Tuning the minimum direct gap of HgTe (wurtzite) through the thickness of a film with (10-10) faces

The target for HgTe (wurtzite) is a minimum direct gap of 0.89 eV, within 0.04 eV. The setting to find is the thickness of a film with (10-10) faces, and PBEsol+D3 calculations in SIESTA are used for it. Only a fixed set of settings can be run here: 4, 8, 12 and 16 Å.

At 4 Å, the result is 1.49 eV. Too high on the first run, at the edge of the range. Only one direction is left to search. With 8 Å, the result is 1.14 eV. The direction is right but the step was too short. Going further, to 16 Å, gives 0.69 eV. The target is crossed somewhere between 8 Å and 16 Å, so we try 12 Å. The result is 0.91 eV. Close enough to the target of 0.89 eV. The search ends after four runs.